The task is to find the biaxial strain in the (10-10) plane that brings the mean nearest-neighbour distance of TaMoN2 (P-3m1) to 2.1965 Å, within 0.0010 Å, with PET-OMAD-S calculations in UPET. Runs could be performed at -1.6, -0.8, 0, +0.8 and +1.6 % and at no other settings.

Starting at 0 %, the result is 2.1887 Å. It is known that stretching a crystal usually moves its atoms apart. As the current value is too low, the next run uses +1.6 % and gives 2.1998 Å.

By a linear estimate from the last two runs, the target lies at about +1.12 %. The nearest setting, +0.8 %, yields 2.1944 Å. Neither +0.8 % nor +1.6 %, adjacent among the available settings, gives a result within the tolerance, although the target of 2.1965 Å lies between them. The better of the two is +0.8 %, with 2.1944 Å. A straight line through both results meets the target at roughly +1.11 %.